Which of 11 crystals that contain hafnium has a minimum direct gap of 7.480 eV, within 0.200 eV? The minimum direct gap is calculated with HSE06 in PySCF 2.15.1, one candidate at a time. These calculations use geometries relaxed earlier with PBEsol.

The mean atomic mass of each candidate is already known:

\begin{tabular}{lr}
\hline
candidate & mean atomic mass (u) \\
\hline
HfNF (half-Heusler) & 70.5 \\
SrHfO3 (R3m) & 62.8 \\
HfPtSi (half-Heusler) & 133.9 \\
SrHfO3 (P4mm) & 62.8 \\
HfSnO4 (P-4m2) & 60.2 \\
SrHfS3 (cubic perovskite) & 72.5 \\
HfSiO4 (Cmmm) & 45.1 \\
HfGeO4 (Cmmm) & 52.5 \\
HfPdSn (half-Heusler) & 134.5 \\
HfSiO4 (F-43m) & 45.1 \\
CaHfO3 (cubic perovskite) & 53.3 \\
\hline
\end{tabular}

For crystals that contain hafnium, a higher mean atomic mass has mostly gone with a smaller minimum direct gap in earlier results. This guides the choice here. Run 1: SrHfO3 (P4mm), with a minimum direct gap of 5.835 eV. Going to a lower mean atomic mass because the value is too low: HfSiO4 (F-43m), mean atomic mass 45.1 u, result 7.345 eV. This crystal meets the target of 7.480 eV. Search ended after two runs.